## Screening crystals of space group Pm that contain germanium by volume per atom

Search over 13 crystals of space group Pm that contain germanium for a volume per atom of 11.7 Å³, within 0.6 Å³. One PBEsol calculation per candidate, run in VASP. The table lists the mean atomic mass, known beforehand, for each candidate.

```
candidate     mean atomic mass (u)
Ni2Pd2Si3Ge                   60.9
Si3GeSn2Sb8                   97.7
NiPt3Si2Ge2                  105.7
CuAg5Ge2                      93.5
SiGeSn2                       84.5
NiPdIr2Si3Ge                  88.3
Ta4Ge3C                      119.2
Ni5PtSi4Ge2                   62.2
Ni7PtSi6Ge2                   57.5
Ni8Si7Ge                      46.2
Ti3WSi2Ge2                    66.1
ZrHfNbGeO8                    46.9
Si2Ge3SnN8                    36.1
```

Earlier results for crystals of space group Pm that contain germanium show that those with a higher mean atomic mass mostly have a larger volume per atom. This guides the choice of the next candidate. Ni2Pd2Si3Ge is calculated first and gives 13.6 Å³. The result is too high. Moving to a lower mean atomic mass, Ni7PtSi6Ge2 at 57.5 u gives 12.6 Å³. To bring the value down, ZrHfNbGeO8 is chosen for its lower mean atomic mass (46.9 u). Result: 11.2 Å³. The result is close enough to 11.7 Å³, and the search ends with this crystal.